This part of the report searches for the biaxial strain in the (001) plane that gives AlGa2As2P (C2) a volume per atom of 22.90 Å³, within 0.02 Å³, based on calculations with MACE-MPA-0 in MACE 0.3.16. Only the settings 0, +0.75, +1.5 and +2.25 % were available for the runs.

A first run was made at 0 % and gave 22.58 Å³. It is known that stretching a crystal usually gives it more volume. As the current value was too low, this pointed towards +0.75 %, and that run returned 22.75 Å³. From a linear estimate based on the last two runs, the target should be reached at about +1.41 %. Running at the nearest available setting, +1.5 %, gives 22.90 Å³. This value is sufficiently close to the target, and so no further runs were needed.